Target: a strain normal to the plane of 1.90 % for ZrHfO4 (P-4m2), with a tolerance of 0.20 %. We vary the biaxial strain in the (100) plane and calculate each case with r2SCAN in the unnamed plane-wave code. Any run has to use one of -3, -1.5, +1.5 and +3 %. Settings in between are not available.

Run one, at +3 %: -2.29 %.

The current value is too low, and a crystal that is stretched in a plane usually gets thinner across it. So the next run uses +1.5 %. The result is -1.16 %.

Fit a straight line to the last two results and the target lands at roughly -2.6 %. At -3 %, the nearest setting, we get 2.46 %.

The target lies between the results at -3 % and +1.5 %, so we try -1.5 % in between. It gives 1.21 %.

The two neighbouring settings -3 % and -1.5 % give results on either side of 1.90 %, and both are outside the tolerance. -3 % is the nearer of the two, with 2.46 %. If we connect the two results with a straight line, it meets 1.90 % at about -2.3 %.